Using UPET with PET-OMat-S, we search for the pressure giving KAsO3 (Fd-3m) a volume per atom of 12.3 Å³, within 0.1 Å³. Any run has to use one of 0, 4, 8, 12 and 16 GPa.

We start at 0 GPa and obtain 12.7 Å³. The value so far is too high. Since pressure lowers the volume per atom, the next run uses 8 GPa, which gives 12.0 Å³. A straight line through the last two runs reaches the target at about 4.6 GPa. The nearest available setting is 4 GPa, which gives 12.3 Å³. This lies within the tolerance of the target, so the search ends after three runs.